Using PBE in VASP 6.6.1, candidates among 11 crystals that contain hafnium are calculated one by one until one has a volume per atom within 0.70 Å³ of 14.86 Å³.

The mean atomic mass of each candidate is already known:

```
candidate	structure	mean atomic mass (u)
LiHf3As2	P6/mmm	115.4
HfBiBr3	cubic perovskite	125.4
Lu3Hf2F	P6/mmm	150.1
NaHf3	Cu3Au type	139.6
HfSiO4	R3m	45.1
Hf2RuGe3	P4/mmm	112.7
Hf2TaN4	C2/m	84.9
HfH	P6/mmm	89.7
HfMoTe6	P312	130.0
La3Hf2O3	R-3m	102.7
HfNb2O5	P4/mmm	55.5
```

To choose the next candidate, use the trend seen earlier for crystals that contain hafnium: those with a higher mean atomic mass mostly have a larger volume per atom.

Starting with LiHf3As2, the result is 23.21 Å³.

To bring the value down, Hf2TaN4 is taken next, since its mean atomic mass is lower (84.9 u). The result is 12.53 Å³.

From the last two results, a linear estimate points to a mean atomic mass of about 91.6 u. Of the remaining crystals, HfH, at 89.7 u, is nearest. It gives 21.10 Å³.

Based on the results so far and the search rule, the mean atomic mass of the wanted crystal should lie between 84.9 u and 89.7 u. None of the untried candidates has a value there, so the search stops without a result. The closest value, 12.53 Å³, belongs to Hf2TaN4.